**ZrHf2TiO8 (P-42m): search over biaxial strain in the (001) plane for a target volume per atom**

Goal: a volume per atom of 10.57 Å³ for ZrHf2TiO8 (P-42m), within 0.01 Å³, by tuning the biaxial strain in the (001) plane. Calculations: r2SCAN in VASP 6.6.1. For this, I am restricted to runs at -1, -0.5, 0, +0.5 and +1 %.

Run 1 at 0 %: 10.70 Å³.

The current value is too high, and stretching a crystal usually gives it more volume. That points me to −1 %, which came out at 10.57 Å³.

That matches 10.57 Å³ within tolerance. Done.